# Which share of P replaced by Sb gives GaAlP2 (Cm) the lattice parameter b we want

Take GaAlP2 (Cm). Which share of P replaced by Sb gives it a lattice parameter b of 4.1715 Å, to within 0.0300 Å? We'll find out by running PET-OMAD-S in UPET. The choices are 0, 33.3, 50, 83.3 and 100 %. Those are the only settings we can run.

First run: 0 %. Result: 3.8572 Å. The first run used the extreme setting. Its value came out too low. That leaves one direction. We try 33.3 % and get 3.9966 Å. Draw a straight line through the last two runs. It hits the target at about 75 %. The nearest setting we can use is 83.3 %. There we get 4.2550 Å. The target is caught between 33.3 % and 83.3 %. We go to 50 %, between the two, and get 4.0817 Å. So the search ends without a match. The target is 4.1715 Å. It sits between 50 % and 83.3 %. There is no setting between those two. The best we have is 83.3 %, which gives 4.2550 Å. A linear estimate puts the target at about 67 %.